Search among crystals that contain yttrium for a crystal with a specified shear modulus

Among 11 crystals that contain yttrium, the aim was to find one with a shear modulus of 29.4 GPa within 1.0 GPa. The shear modulus was calculated for one candidate at a time with PET-MAD-S 1.6 in UPET. For each candidate, the volume per atom was already available from earlier calculations and is listed here.

\begin{tabular}{lrr}
\hline
candidate & structure & volume per atom (Å³) \\
\hline
Y2AlN3 & P-3m1 & 12.52 \\
YBi3Cl12 & Im-3m & 38.80 \\
LuYZnOs & F-43m & 19.92 \\
YHfRu2 & P4/mmm & 18.33 \\
LuYAgOs & F-43m & 20.69 \\
Y3Al2InN6 & Cm & 14.60 \\
KYS2 & R-3m & 25.92 \\
YCd & CsCl type & 26.11 \\
Y2PICl2 & Pmmm & 29.35 \\
YGaN2 & R-3m & 11.93 \\
Ca2Y2Bi2C & P-6m2 & 30.16 \\
\hline
\end{tabular}

For crystals that contain yttrium, previous results indicated that a larger volume per atom was mostly accompanied by a lower shear modulus. This trend was used to choose the next candidate. The initial candidate, KYS2, gave a shear modulus of 31.4 GPa. Since the value exceeded the target, the next candidate had a larger volume per atom. This was YCd (26.11 Å³), which gave 31.3 GPa. The value was above the target. A crystal with a larger volume per atom, Y2PICl2 at 29.35 Å³, was calculated next and yielded 29.5 GPa. With this result, the crystal that was looked for had been found.